This section looks for the biaxial strain in the (0001) plane at which the volume per atom of Si7Sn3 (R3m) is 23.90 Å³, within 0.06 Å³. All runs use PBEsol in VASP 6.6.1. Calculations can be carried out only at the following settings: -0.75, 0, +0.75 and +1.5 %.

A first run at 0 % yields 24.05 Å³.

It is known that stretching a crystal usually gives it more volume. With the current value too high, the search moves to -0.75 %, and the run returns 23.77 Å³.

Results for the neighbouring settings -0.75 % and 0 % lie on either side of the target of 23.90 Å³, and both miss the tolerance. Closest is -0.75 %, which gives 23.77 Å³. A linear estimate between the two puts the target at about -0.40 %.